To find which of 9 crystals that contain magnesium has an effective electron mass of 0.48 mₑ within 0.01 mₑ, calculations with LDA in CP2K were carried out candidate by candidate. Before the present calculations, all structures had been relaxed using r2SCAN.

The candidates are listed below together with their band gap, as determined in earlier calculations.

| candidate | structure | band gap (eV) |
|---|---|---|
| Mg5ZnTeSe3S2 | Pm | 1.27 |
| Mg5Se2S3 | Cm | 2.49 |
| MgSO4 | Cmcm | 5.57 |
| MgCdS2O8 | Amm2 | 3.52 |
| K2CaMgF6 | Fm-3m | 6.56 |
| CaMg2ZnCd2Se6 | Cm | 1.23 |
| Mg3Zn3Cd2O8 | Cm | 0.54 |
| Mg5CdO6 | Cm | 1.94 |
| Mg2PCl | P-6m2 | 0.74 |

Among crystals that contain magnesium, a larger band gap has been found in earlier results to go mostly with a larger effective electron mass, and the choice of candidates was guided accordingly. The calculation for K2CaMgF6, taken first, gave 0.53 mₑ. The target having been exceeded, MgSO4 was chosen for its smaller band gap of 5.57 eV. Its calculation gave 0.51 mₑ. Drawing a straight line through the last two results gives a band gap of about 4.09 eV. Calculation of MgCdS2O8, the nearest remaining candidate at 3.52 eV, yielded 0.48 mₑ. Since the result corresponds to the target of 0.48 mₑ, this crystal was taken as the one sought.